Here is a search problem. Which of these 13 crystals that contain cadmium has a band gap of 4.136 eV to within 0.200 eV? We answer it with VASP at the HSE06 level, one candidate after another. The structures used here were relaxed beforehand with PBE.

The candidates and their known mean atomic mass are as follows.

| candidate | mean atomic mass (u) |
|---|---|
| CdPbTeSe (R3m) | 131.5 |
| Cd4TeSe3 (P-43m) | 101.8 |
| Cd3SeS2 (I-4m2) | 80.1 |
| Cd2SiO4 (Pbam) | 45.3 |
| Cd2AsCl (P3m1) | 83.8 |
| ZnCd2Te3 (I-4m2) | 112.2 |
| Mg2ZnCdO4 (P3m1) | 36.3 |
| ZnCdHg4Te4S2 (P3m1) | 129.6 |
| MgCdWMoO8 (P2) | 45.4 |
| KScCd2F8 (Cm) | 38.4 |
| CdSnSeS (P4/mmm) | 85.5 |
| ZnCd3Se2S2 (P3m1) | 78.1 |
| Mg2CdN2 (P-3m1) | 37.8 |

This trend holds for crystals that contain cadmium in earlier results: a higher mean atomic mass mostly comes with a smaller band gap. It helps us decide which candidate to try.

The first candidate is KScCd2F8. Its band gap comes out as 5.663 eV. That's above the target. Next is ZnCd3Se2S2, whose mean atomic mass is higher at 78.1 u, and it gives 1.734 eV. The last two results define a straight line that meets the target at a mean atomic mass of around 53.8 u. The nearest remaining crystal is MgCdWMoO8 (45.4 u), which gives 4.012 eV. The result is close enough, so the search can stop here with this crystal.